The aim is to find the share of Lu replaced by Sc at which LuMg (CsCl type) has a mean nearest-neighbour distance of 3.096 Å within 0.004 Å, using PET-OMAD-S calculations in UPET. Runs are available only at 0, 33.3, 66.7 and 100 %.

The search starts at 100 %, where the value is 3.085 Å.

A run at one limit of the range gave a value that is too low. The search can only move inward from there. Next comes 66.7 %, with a result of 3.099 Å. The search is complete after two runs, since this value is within the tolerance.